### Selection of crystals that contain tin by Young's modulus

Which of 9 crystals that contain tin has a Young's modulus of 80.2 GPa, within a tolerance of 2.0 GPa? To answer this, the Young's modulus is computed for each candidate in turn with PET-OMat-S+D3(BJ) in UPET 0.3.1. The mean nearest-neighbour distances of the candidates are known from previous calculations and are given below.

```
candidate	structure	mean nearest-neighbour distance (Å)
MgCdSn2P4	I-4	2.5223
Sn3N4	P31c	2.0383
Si3Ge6Sn5	R3m	2.5218
ZrSn3Se8	P-3m1	2.7156
ZrSn3S8	P2/m	2.5703
ZrHfSnSe6	P312	2.6874
HfSnSeS3	C2/m	2.5693
Mg2GeSnN4	Pc	1.9672
SnS2	CdI2 type	2.5825
```

For crystals that contain tin, the Young's modulus has been found in most cases to decrease as the mean nearest-neighbour distance increases, which informs the selection of the next candidate.

The first calculation concerns Sn3N4 and yields a Young's modulus of 110.9 GPa.

As the result is too high, MgCdSn2P4 is chosen next, its mean nearest-neighbour distance of 2.5223 Å being larger. It produces 74.2 GPa.

The last two results, taken along a straight line, suggest a mean nearest-neighbour distance near 2.4432 Å. Among those not yet calculated, Si3Ge6Sn5 comes closest at 2.5218 Å. Its result is 81.1 GPa.

With this value the search is complete, as this crystal meets the requirement.